Question: which of 13 crystals that contain niobium has a density of 9.539 g/cm³, within 0.200 g/cm³? Density was calculated one candidate at a time with r2SCAN in VASP 6.6.1.

Candidates with their known mean atomic mass:

<table>
<tr><th>candidate</th><th>structure</th><th>mean atomic mass (u)</th></tr>
<tr><td>Zr4HfNbN6</td><td>Cm</td><td>60.03</td></tr>
<tr><td>Nb4V2C3</td><td>C2/m</td><td>56.62</td></tr>
<tr><td>RbNb2O5</td><td>Cmmm</td><td>43.91</td></tr>
<tr><td>LaNbO4</td><td>I4_1/a</td><td>49.30</td></tr>
<tr><td>TaNb3N4</td><td>P-6m2</td><td>64.46</td></tr>
<tr><td>NbWSiC</td><td>Pmm2</td><td>79.21</td></tr>
<tr><td>NbC</td><td>zinc blende</td><td>52.46</td></tr>
<tr><td>Nb2Se5</td><td>Pbam</td><td>82.95</td></tr>
<tr><td>Ta3NbSi4</td><td>Pmmm</td><td>93.51</td></tr>
<tr><td>NbGe2</td><td>P6_222</td><td>79.39</td></tr>
<tr><td>Ti2Nb2CN3</td><td>P4mm</td><td>41.95</td></tr>
<tr><td>Ta2NbTl3B2O12</td><td>Amm2</td><td>64.08</td></tr>
<tr><td>TiNbRu2</td><td>P4/mmm</td><td>85.73</td></tr>
</table>

Earlier results for crystals that contain niobium show that those with a higher mean atomic mass mostly have a higher density. That guides the choice here.

The calculated density of LaNbO4, the first candidate, is 5.798 g/cm³. That is below target. Next is TiNbRu2, with a higher mean atomic mass of 85.73 u. Result: 9.440 g/cm³. This crystal meets the target within the tolerance. Total: two runs.